At which biaxial strain in the (0001) plane does the mean nearest-neighbour distance of InAlN2 (P3m1) reach 1.949 Å, within 0.001 Å? This is answered by calculations with PBE+D3(BJ) in ABINIT. Within this protocol, a run can be made at each of -2, -1, 0, +1 and +2 %, and at no setting outside this list.

We begin at 0 %, which yields 1.956 Å.

So far the result is too high. It is known that stretching a crystal usually moves its atoms apart. The search therefore continues with -2 %, and the calculation returns 1.942 Å.

Assuming a straight-line dependence through the last two runs, the target would be met at about -1.0 %. At -1 %, the nearest available setting, the result is 1.949 Å.

With this the target of 1.949 Å is met within the tolerance, and the search is complete.